The question to be answered is which of 11 crystals of space group I-4 has an electronic permittivity of 5.6, within 0.1. The electronic permittivity is calculated for one candidate at a time with r2SCAN in the unnamed plane-wave code. The minimum direct gap of each candidate is known from earlier calculations and is listed in the table below.

| candidate | minimum direct gap (eV) |
|---|---|
| Al4SeC2S | 1.87 |
| Ba2SiGeN4 | 3.03 |
| Sr2SiGeN4 | 4.08 |
| AlAgSiS4 | 3.52 |
| Al5AsN4 | 2.38 |
| LiSiBO4 | 7.89 |
| Ca2SiGeN4 | 4.31 |
| Mg2SiGeN4 | 4.16 |
| MgAlGaSe4 | 2.93 |
| Zn2SiGeP4 | 1.66 |
| BeAg2GeS4 | 1.96 |

Earlier results for crystals of space group I-4 show that those with a larger minimum direct gap mostly have a lower electronic permittivity. This is used to guide the choice of the next candidate.

The search is begun with Mg2SiGeN4, for which 4.4 is obtained. Since the result falls short of the target, the next candidate should have a smaller minimum direct gap. Ba2SiGeN4 is chosen (3.03 eV), and 5.7 is obtained. This crystal is therefore the one sought, and the search is ended.